# Screening of aluminium-doped crystals that contain tellurium by change in volume per atom

A crystal with a change in volume per atom of 0.730 %, to within 0.060 %, is to be found among 9 aluminium-doped crystals that contain tellurium. Each candidate is calculated in turn with PET-OMat-S+D3(BJ) in UPET. The distance to the site's neighbours of each candidate, known from earlier calculations, is listed in the following table.

| candidate | crystal structure | defect | mean distance to neighbours (Å) |
|---|---|---|---|
| Cd4Te3S | Pmm2 | Al-doped, cell of 32 atoms | 2.6390 |
| Ga4TeSeS2 | P3m1 | Al-doped, cell of 32 atoms | 2.3676 |
| ZnCdTe2 | R3m | Al-doped, −3% biaxial strain in the (0001) plane, cell of 28 atoms | 2.6254 |
| CdTe | wurtzite | Al-doped, cell of 36 atoms | 2.6569 |
| Mo2TeSe3 | P3m1 | Al-doped, cell of 24 atoms | 2.5553 |
| Mg3Te2Se | Imm2 | Al-doped, cell of 30 atoms | 2.5942 |
| Ag2HgSiTe2Se2 | C2 | Al-doped, cell of 32 atoms | 2.5974 |
| WMoTe2S2 | P-6m2 | Al-doped, cell of 24 atoms | 2.4450 |
| ZnCd3Te2Se2 | P3m1 | Al-doped, cell of 32 atoms | 2.5049 |

A trend known from earlier results for aluminium-doped crystals that contain tellurium was used: a larger distance to the site's neighbours mostly goes with a smaller change in volume per atom.

1. First, Al-doped Cd4Te3S is calculated, giving a change in volume per atom of -0.715 %.
2. The last value lies below the target. Moving to a smaller distance to the site's neighbours, Al-doped ZnCd3Te2Se2 (2.5049 Å) is calculated, and 0.818 % is obtained.
3. With the result too high, Al-doped Mo2TeSe3 is taken next, as its distance to the site's neighbours of 2.5553 Å is larger. It gives 0.784 %.

The target of 0.730 % is matched within the tolerance by this crystal, and the search was closed after three runs.